Aim: to find which of 9 crystals of space group P3m1 that contain sulfur has a minimum direct gap of 0.54 eV, within 0.03 eV. The minimum direct gap is calculated with WC in FLEUR, one candidate at a time. No relaxation was performed at this stage. The structures had already been relaxed with rev-vdW-DF2. For each candidate the mean atomic mass is known in advance. The table gives these values.

| candidate | mean atomic mass (u) |
|---|---|
| WMoTe2S2 | 99.85 |
| GaGe2BiS5 | 64.92 |
| ZrSeS | 67.42 |
| MgGe2SnS5 | 49.84 |
| InGe2BiS5 | 69.93 |
| Sn5Se7S3 | 82.84 |
| Hf5Se7S3 | 102.76 |
| HfSeS | 96.51 |
| Mo2TeSe2S | 84.92 |

The choice is guided by earlier results for crystals of space group P3m1 that contain sulfur: in most of them, a higher mean atomic mass is accompanied by a larger minimum direct gap.

1. Candidate 1: Sn5Se7S3. Result: 0.79 eV.
2. Above target. Next: InGe2BiS5, lower mean atomic mass (69.93 u). Result: 0.68 eV.
3. Linear estimate from the last two results: a mean atomic mass of about 53.50 u. The closest candidate left is MgGe2SnS5, at 49.84 u, which gives 0.54 eV.

This is the crystal that was sought, and the search ends.